Which biaxial strain in the (001) plane brings the volume per atom of Sc2GaInN4 (P2_1/m) to 10.96 Å³, within 0.02 Å³, was established by successive PBEsol calculations with the unnamed code. Only the settings -2.4, -1.6, -0.8 and 0 % can be examined, as the runs are restricted to these values.

A first run at 0 % produces 11.10 Å³.

Because stretching a crystal usually gives it more volume, a result that is too high points to the side of the range where -1.6 % lies, and the run at that setting gave 10.83 Å³.

The straight line connecting the two latest results crosses the target at about -0.83 %, and the nearest available choice, -0.8 %, gives 10.96 Å³.

This lies within the tolerance, and the search ended there.